**Matching a desired elastic constant C33 within a set of crystals of space group P3m1 that contain carbon**

We want to find, among 11 crystals of space group P3m1 that contain carbon, one whose elastic constant C33 is 68.3 GPa to within 10.0 GPa. Each candidate is calculated in turn with MACE-MPA-0 in MACE 0.3.16. The following table gives the formation energy of the candidates, as found in earlier calculations.

| candidate | formation energy (eV/atom) |
|---|---|
| TiNb2SiC4 | -0.040 |
| V4GeSnC4 | 0.142 |
| TiNbWC3 | -0.477 |
| Ge3Pb2C | 0.547 |
| HfNbWC3 | -0.511 |
| NbV5C3N3 | -0.746 |
| VMoSiC | -0.209 |
| Hf2NbC2N | -1.140 |
| Ti2Mo2CN3 | -0.755 |
| Si2GeC3 | -0.041 |
| ZrNbWC3 | -0.460 |

Since earlier results for crystals of space group P3m1 that contain carbon show that a higher formation energy mostly goes with a lower elastic constant C33, this trend serves as a guide in the search.

We begin with Hf2NbC2N, which gives 504.9 GPa.

Since the result is too high, we move to TiNb2SiC4, whose formation energy of -0.040 eV/atom is higher. Its result is 179.0 GPa.

Joining the two most recent results by a straight line, the target should lie at a formation energy of roughly 0.334 eV/atom. We therefore try V4GeSnC4 (0.142 eV/atom) and obtain 169.2 GPa.

This is too high, so we turn to a crystal with a higher formation energy: Ge3Pb2C, with 0.547 eV/atom. It gives 73.0 GPa.

That settles the search: this crystal is the one that was looked for.